To find the biaxial strain in the (001) plane at which MgSiP2 (I-42d) has a volume per atom of 21.15 Å³ (within 0.02 Å³), I ran a series of PBE calculations with VASP. The choice is restricted to -1.5, 0, +1.5 and +3 %, since those are the only settings at which runs can be made.

A first calculation at +3 % comes out at 21.38 Å³.

Because stretching a crystal usually gives it more volume, a result that is too high points toward +1.5 %. Running that setting gives 21.29 Å³.

Following a linear estimate based on the last two runs, the target lies near -0.8 %. The nearest available choice, -1.5 %, gives 20.97 Å³.

A linear estimate from the last two results points to roughly +0.2 %. Running at 0 %, the nearest setting to that, gives 21.16 Å³.

That meets the target within the tolerance, so we can stop here.

All of the runs mentioned so far are collected below, in the order in which they were made.

```
strain (%)	volume per atom (Å³)
3	21.38
1.5	21.29
-1.5	20.97
0	21.16
```